The question addressed here is at which shear strain between [001] and [010] the mean nearest-neighbour distance of Bi2Sb2Te3Se3 (Cm) equals 2.912 Å to within 0.001 Å. Calculations with PBE+D4 in CP2K 2026.2 are used to answer it. The available runs are restricted to the settings 0, +1.12, +2.25 and +3.38 %.

Starting at 0 %, the calculation returns 2.917 Å. Because the initial run was made at the extreme setting and its value was too high, the search could continue in one direction only. At +1.12 % the value is 2.915 Å. The last step moved in the right direction but not far enough. The next run, at +2.25 %, goes further and gives 2.912 Å. This meets the target within the tolerance, and the search is concluded.